### Adjustment of share of Nb replaced by In to reach the required lattice parameter a of Nb (bcc)

For Nb (bcc), the share of Nb replaced by In is varied until the lattice parameter a equals 3.7236 Å within 0.0200 Å. Each run is a PBEsol calculation in Quantum ESPRESSO 7.5. The accessible settings are limited to 0, 25, 50, 75 and 100 %.

The first run, at 0 %, gives 3.2703 Å. Result of the first run, made at an extreme setting: too low. This leaves settings on one side only. 50 % is run next and gives 3.3544 Å. The result moved toward the target but did not reach it, so the search continues to 75 %, which gives 3.5093 Å. Correct direction, insufficient step. Next: 100 %. Result: 3.7224 Å. The target of 3.7236 Å is met within tolerance, and the search stops here.

The following table records each run described above, in the order performed.

| share replaced (%) | a (Å) |
|---|---|
| 0 | 3.2703 |
| 50 | 3.3544 |
| 75 | 3.5093 |
| 100 | 3.7224 |